Determination of the pressure at which Ti2SnPbO6 (P4/mmm) attains a specified mean nearest-neighbour distance

Calculations with PBE in VASP are used to establish the pressure that gives Ti2SnPbO6 (P4/mmm) a mean nearest-neighbour distance of 2.0968 Å, to within 0.0020 Å. No settings other than 0, 3, 6 and 12 GPa are available for runs.

The initial run is carried out at 0 GPa and gives 2.1391 Å. Because pressure usually brings the atoms closer together, a value that is too high indicates on which side the search should continue. Accordingly, 6 GPa is tried next, and 2.1164 Å is obtained. A linear estimate from the last two results places the target near 11.2 GPa. The closest setting available is 12 GPa, which yields 2.0965 Å. The target of 2.0968 Å is thus reached within the tolerance, and the search ends here.